Among 10 crystals with the zinc-blende structure, one is sought whose volume per atom is 28.4 Å³ within 1.0 Å³. Calculations with HISS in the unnamed code are run on one candidate after another.

Already known for all candidates is the mean atomic mass, listed below.

\begin{tabular}{lr}
\hline
candidate & mean atomic mass (u) \\
\hline
CoN & 36.5 \\
MgTe & 76.0 \\
InBi & 161.9 \\
ZnS & 48.7 \\
BN & 12.4 \\
HgTe & 164.1 \\
SiGe & 50.4 \\
MnN & 34.5 \\
GeSn & 95.7 \\
InSb & 118.3 \\
\hline
\end{tabular}

For crystals with the zinc-blende structure, the mean atomic mass and the volume per atom have mostly risen together in earlier results. So we pick candidates with that in mind.

First up is MnN, with a volume per atom of 9.7 Å³. Since the result is too low, we turn to InSb, which has a higher mean atomic mass (118.3 u). It gives 34.4 Å³. The linear estimate is a mean atomic mass of about 97.9 u. GeSn, whose mean atomic mass is 95.7 u, comes nearest and gives 28.1 Å³. This crystal meets the target, and we stop.